Which of the single layers that contain bromine has the wanted ionisation energy?

The task is to find, among 12 single layers that contain bromine, a crystal whose ionisation energy is 5.942 eV. A deviation of 0.080 eV is allowed. The calculations use PBEsol in the unnamed code, one crystal after another. The table lists the band gap for each candidate. These values come from earlier calculations.

| candidate | band gap (eV) |
|---|---|
| MgZnBrCl3 | 4.1 |
| AlBr3 | 4.1 |
| BiSbBr2O2 | 1.8 |
| Cr2BrClO2 | 0.6 |
| BiBrO | 2.4 |
| CrBr3 | 1.6 |
| Sn2BrN | 0.4 |
| Cd2PbBr6 | 3.3 |
| CdBr2 | 3.3 |
| CrIBr2 | 1.4 |
| CdPb2Br6 | 2.9 |
| IrBr3 | 1.8 |

For single layers that contain bromine, earlier results link the two properties: a larger band gap mostly comes with a higher ionisation energy. This tells us which candidate to try. The first candidate is CdPb2Br6. Its ionisation energy comes out as 6.821 eV. Too high. We move to a smaller band gap and choose CrIBr2 (1.4 eV). This gives 5.888 eV. This is the crystal sought. We found it after two runs.